To find which of 12 films with (001) faces that contain tin has a surface energy of 0.425 J/m² within 0.020 J/m², calculations with PET-OMat-S in UPET were carried out candidate by candidate.

For each candidate, the mean nearest-neighbour distance is known from previous calculations and is shown in the table below.

\begin{tabular}{lrrr}
\hline
candidate & crystal structure & film & mean nearest-neighbour distance (Å) \\
\hline
IrSn4(001) & Ccce & 6.3 Å & 2.647 \\
Sn(001) & I4\_1/amd & 4.0 Å & 2.976 \\
CuAgAu2Sn2(001) & Immm & 20.3 Å & 2.800 \\
Ni3Sn2Bi2(001) & C2/m & 10.5 Å & 2.588 \\
Cu3Sn(001) & Pmmn & 9.6 Å & 2.597 \\
Ni2AuSn(001) & Cmcm & 8.6 Å & 2.622 \\
Li2AgSn2(001) & I4\_1/amd & 19.8 Å & 2.780 \\
Cd2Ni3Sn2(001) & C2/m & 9.8 Å & 2.564 \\
Ni3Sn4(001) & C2/m & 10.2 Å & 2.568 \\
AuSn4(001) & Ccce & 13.1 Å & 2.831 \\
BaSn(001) & Cmcm & 9.5 Å & 3.307 \\
PtSn4(001) & Ccce & 13.1 Å & 2.733 \\
\hline
\end{tabular}

Earlier results for films with (001) faces that contain tin show that those with a larger mean nearest-neighbour distance mostly have a lower surface energy. This relation was used to guide the choice of candidates.

The first candidate is Ni2AuSn(001), whose surface energy was calculated as 1.029 J/m². A crystal with a larger mean nearest-neighbour distance was needed after this high value, and Sn(001), at 2.976 Å, was calculated, giving 0.435 J/m². The result matches the target of 0.425 J/m², and the search among the crystals was ended.